Calculations with GPAW 26.7.0 at the PBE level were carried out candidate by candidate to find which of 11 crystals of three elements has a density of 8.93 g/cm³ within 0.20 g/cm³.

For every candidate, the mean atomic mass was available beforehand and is given below.

<table>
<tr><th>candidate</th><th>mean atomic mass (u)</th></tr>
<tr><td>SnPbO3 (cubic perovskite)</td><td>74.78</td></tr>
<tr><td>GeSnS2 (R3m)</td><td>63.86</td></tr>
<tr><td>HfMo2N3 (P-3m1)</td><td>68.74</td></tr>
<tr><td>HgSbS2 (R-3m)</td><td>96.62</td></tr>
<tr><td>Zr2Al3Sn3 (P-4m2)</td><td>77.44</td></tr>
<tr><td>ScVB4 (Pmmm)</td><td>23.19</td></tr>
<tr><td>Hf2SN2 (P-3m1)</td><td>83.41</td></tr>
<tr><td>K2HCl (P4/mbm)</td><td>28.66</td></tr>
<tr><td>Al5GaIn2 (Fmmm)</td><td>54.28</td></tr>
<tr><td>Mo2SiN (P4/mmm)</td><td>58.50</td></tr>
<tr><td>YNbO4 (P2/c)</td><td>40.97</td></tr>
</table>

For crystals of three elements, earlier results indicate that the density is mostly higher where the mean atomic mass is higher. We use this to guide the choice.

The first candidate is Mo2SiN, with a calculated density of 7.44 g/cm³. Being too low, this led us to a candidate with a higher mean atomic mass, namely SnPbO3 (74.78 u), for which the calculation gives 8.91 g/cm³. With this result, the search has found the crystal it was looking for, after two runs.